The task is to find which of 13 crystals of space group R3 has an effective hole mass of 1.80 mₑ, within 0.09 mₑ. The effective hole mass is calculated for one candidate at a time, with PBEsol in the unnamed plane-wave code.

The minimum direct gap of each candidate is known from earlier calculations. The table lists these values.

| candidate | minimum direct gap (eV) |
|---|---|
| Mg6Se5S | 2.6 |
| AlGa4InAs6 | 0.3 |
| TaNbAg2O6 | 1.8 |
| MgZnGe2O6 | 3.1 |
| AlGa5As6 | 0.6 |
| YAlGaInO6 | 2.9 |
| LuAl2GaO6 | 4.3 |
| Mg2SiGeO6 | 4.8 |
| Si13Ge | 1.3 |
| Al7As6P | 1.9 |
| Li4TaNb2BiO12 | 2.1 |
| LaSc2BiO6 | 3.0 |
| AlGaO3 | 4.0 |

The choice of candidates is guided by earlier results. For crystals of space group R3, those with a larger minimum direct gap mostly have a larger effective hole mass. A first calculation for AlGaO3 yields an effective hole mass of 1.68 mₑ. Too low a value calls for a larger minimum direct gap. The next candidate is LuAl2GaO6, at 4.3 eV. The result is 1.79 mₑ. The tolerance is met. The search ends after two runs.